This search concerns ZrB2 (P6/mmm): which share of Zr replaced by Nb brings its lattice parameter c to 3.44 Å, within 0.01 Å? Each run is a calculation with PBE in the unnamed code. Runs may be made at 0, 25, 50, 75 and 100 %. No other settings are possible.

At 0 %, the first calculation yields 3.54 Å. Since the first run was made at an extreme setting and returned a value that was too high, the search can continue in one direction only. The next run used 25 % and gave 3.49 Å. By a linear estimate from the last two runs, the target lies near 50 %. The closest available setting, 50 %, gives 3.44 Å. This is within the tolerance, and the search ends here.